### Screening point defects in crystals that contain selenium for a target change in volume per atom

Target: a change in volume per atom of 1.26 %, within 0.20 %. Candidates: 12 point defects in crystals that contain selenium. Method: rev-vdW-DF2 in Quantum ESPRESSO, one candidate per run. Known values of distance to the site's neighbours from earlier calculations:

\begin{tabular}{lrrr}
\hline
candidate & crystal structure & defect & mean distance to neighbours (Å) \\
\hline
WMoTeSe3 & P3m1 & Bi-doped, cell of 24 atoms & 2.922 \\
Pt3Te2Se2S2 & P3m1 & As-doped, cell of 36 atoms & 2.547 \\
NbWSe4 & P-3m1 & Ta-doped, cell of 36 atoms & 2.592 \\
NbMoSe2S2 & P3m1 & I-doped, cell of 24 atoms & 2.826 \\
Sn5Se7S3 & P3m1 & 14.3\% P & 2.546 \\
ZrMoTe2Se2 & P3m1 & 25\% Sb & 3.053 \\
WMoTe3Se & P3m1 & Bi-doped, cell of 24 atoms & 2.875 \\
TaWTe2Se2 & P3m1 & 12.5\% I & 2.765 \\
WSnSe4 & P-6m2 & 6.25\% Sb & 2.804 \\
GeSb2Te2Se2 & R3m & Cd-doped, cell of 28 atoms & 2.874 \\
Ge8TeSe5S2 & Pm & 10\% P & 2.448 \\
MoTeSe & P3m1 & 25\% Nb & 2.603 \\
\hline
\end{tabular}

In earlier results for point defects in crystals that contain selenium, a larger change in volume per atom mostly comes with a larger distance to the site's neighbours. Candidates are chosen with this in mind. A first calculation, for Ta-doped NbWSe4, gives 0.61 %. Since the value is too low, we try MoTeSe with 25% Nb. Its distance to the site's neighbours of 2.603 Å is larger. The result is 1.33 %. This crystal matches the target of 1.26 %. No further candidates are needed.